Calculations with PBEsol+DMFT in w2dynamics search 9 crystals that contain nickel for a maximum instantaneous d-shell moment of 1.735 μB, within 0.040 μB. One candidate is calculated at a time. The geometries come from an earlier relaxation with r2SCAN. The DMFT results are for the paramagnetic state at 600 K. Earlier calculations give the maximum lasting d-shell moment of each candidate. The table below lists them.

```
candidate,max. lasting moment of a d shell (μB)
NiSn (NiAs type),0.04
ZrNiGe (P6_3mc),0.02
Mg4NiO5 (C2/m),1.89
NiO (P4_2/mmc),1.80
NbNi (Pmma),0.15
Al3NiCu2 (P-3m1),0.02
Ni5GeAs (P4/mmm),0.06
CoNi3 (Cu3Au type),1.42
Ni2Rh7 (P-31m),0.24
```

For crystals that contain nickel, earlier results link a larger maximum lasting d-shell moment with a larger maximum instantaneous d-shell moment in most cases. The choice of the next candidate followed this rule.

The first calculation, for NiSn, gives 0.970 μB.

The result is too low. The next crystal, NiO, has a larger maximum lasting d-shell moment of 1.80 μB. It yields 1.860 μB.

The last two results define a straight line. It reaches the target near a maximum lasting d-shell moment of 1.55 μB. CoNi3, with 1.42 μB, is closest. It yields 1.799 μB.

The value is too high. The search moves to a smaller maximum lasting d-shell moment. NbNi, with 0.15 μB, gives 1.758 μB.

This crystal is the one sought. The search needed four runs in total.